The search is for a crystal among 8 crystals that contain titanium whose density of states near the Fermi level is 0.74 states/eV per atom, within 0.02 states/eV per atom. Candidates are calculated one at a time with PBEsol+SOC in GPAW. All structures used here had first been relaxed with PBE.

For all candidates, the mean atomic mass is known beforehand. It is listed below.

```
candidate  structure  mean atomic mass (u)
Ti2SiGe         Pmmm                 49.11
TiWSe2         P-3m1                 97.41
HfTiN2         P-6m2                 63.59
TiMoSe2        P-3m1                 75.44
TiTa2NbC4       P2/m                 68.84
HfTiSi4         Amm2                 56.45
TiMo            Cmmm                 71.91
ZrTiSi2         Pmmm                 48.82
```

For crystals that contain titanium, previous results indicate that the density of states near the Fermi level is mostly higher where the mean atomic mass is higher. The search uses this to select candidates.

The first candidate is TiTa2NbC4, whose density of states near the Fermi level comes out as 0.33 states/eV per atom. To raise the value, a crystal with a higher mean atomic mass is needed. TiWSe2, with 97.41 u, gives 0.75 states/eV per atom. With 0.75 states/eV per atom, TiWSe2 meets the target of 0.74 states/eV per atom. The search took two runs.